# Biaxial strain in the (001) plane as a means of setting the volume per atom of CuAg2Sn (P2_1/m)

We determine the biaxial strain in the (001) plane at which the volume per atom of CuAg2Sn (P2_1/m) reaches 16.78 Å³ to within 0.01 Å³, using PBEsol calculations in the unnamed plane-wave code. The settings considered here are limited to 0, +1, +2 and +3 %.

The search begins at +1 %, where the value is 16.83 Å³.

The present value is too high. Because stretching a crystal usually gives it more volume, the appropriate next setting is 0 %, and this yields 16.78 Å³.

The result agrees with 16.78 Å³ to within the tolerance, so the search ends here, after two runs in total.